Searching films that contain silicon for a target ionisation energy

Among 13 films that contain silicon, one is sought whose ionisation energy is 5.4 eV within 0.2 eV. Calculations with PBE0@PBE in GPAW are run on one candidate after another. The geometries used here had been relaxed with r2SCAN first.

We have the band gap for all candidates from earlier calculations. They are listed here.

| candidate | crystal structure | film | band gap (eV) |
|---|---|---|---|
| SiO2(100) | P4_12_12 | 5.0 Å | 8.504 |
| SnSiO4(100) | P-42_1m | 4.5 Å | 5.298 |
| Si5Ge(100) | Imm2 | 5.8 Å, H-capped | 2.860 |
| HfSiC2(11-20) | R3m | 8.2 Å | 2.128 |
| Li2SiO3(110) | Cmc2_1 | 9.3 Å | 6.531 |
| HfSiO4(110) | I4_1/amd | 4.6 Å | 6.554 |
| LiSi2N3(110) | Cmc2_1 | 13.8 Å | 5.782 |
| SiGeO4(100) | Cmmm | 9.2 Å | 5.414 |
| ZnSi2SnO6(001) | C2/c | 5.1 Å | 5.972 |
| Si3Sn(110) | C2/m | 11.6 Å, H-capped | 2.336 |
| ZrSiC2(11-20) | R3m | 9.9 Å | 2.149 |
| Si2Ge3Sn(010) | Imm2 | 12.1 Å, H-capped | 1.889 |
| Al2SiGeO7(010) | Cm | 11.8 Å | 5.590 |

In earlier results for films that contain silicon, the ionisation energy was mostly higher where the band gap was larger. This helps decide which candidate to try.

Candidate one is HfSiO4(110), which gives 9.5 eV.

The result is too high. We move to Si5Ge(100), whose band gap is smaller at 2.860 eV, and get 5.5 eV.

That fits the target of 5.4 eV. The crystal is found after two runs.